Using PET-OMat-S in UPET 0.3.1, I compute the mean nearest-neighbour distance of one candidate after another among 11 crystals of the CsCl type until one is at 2.7280 Å to within 0.0500 Å.

Candidates with their mean atomic mass, known in advance:

\begin{tabular}{lr}
\hline
candidate & mean atomic mass (u) \\
\hline
MnRh & 79 \\
HgO & 108 \\
TiMo & 72 \\
CdCu & 88 \\
YBi & 149 \\
ZnO & 41 \\
CoW & 121 \\
RbAu & 141 \\
AlNi & 43 \\
RbNa & 54 \\
CdO & 64 \\
\hline
\end{tabular}

Previous results for crystals of the CsCl type link a higher mean atomic mass with a larger mean nearest-neighbour distance in most cases, and I choose the next candidate with that in mind.

I started with ZnO and got 2.3361 Å.

To bring the value up I chose TiMo, whose mean atomic mass of 72 u is higher. Its result is 2.7369 Å.

This is within tolerance, so the search ends here after two runs.